Exercise: search 13 crystals of space group I4_1/amd for a maximum zone-centre phonon frequency without LO shift of 657 cm⁻¹. The tolerance is 30 cm⁻¹. We calculate one candidate at a time with PBEsol in VASP.

Before starting, we collect the mean nearest-neighbour distance of each candidate. These results come from earlier calculations and appear in the table below.

| candidate | mean nearest-neighbour distance (Å) |
|---|---|
| AlAg | 2.81 |
| HfO2 | 2.05 |
| SnO2 | 2.06 |
| HfSnO4 | 1.97 |
| AlSb | 2.87 |
| MoB | 2.08 |
| BSbO4 | 1.58 |
| LuTaO4 | 1.91 |
| LuVO4 | 1.79 |
| Ge2C | 2.04 |
| HfTiSe4 | 2.39 |
| Al | 2.71 |
| LuNbO4 | 1.90 |

For crystals of space group I4_1/amd, earlier results link the mean nearest-neighbour distance to the maximum zone-centre phonon frequency without LO shift. A larger mean nearest-neighbour distance mostly comes with a lower maximum zone-centre phonon frequency without LO shift. The search follows this trend. We start with HfSnO4. The calculation gives 838 cm⁻¹. The last result lies above the target. We pick MoB, since its mean nearest-neighbour distance of 2.08 Å is larger. Its result is 672 cm⁻¹. The tolerance is met. We have found the crystal after two runs.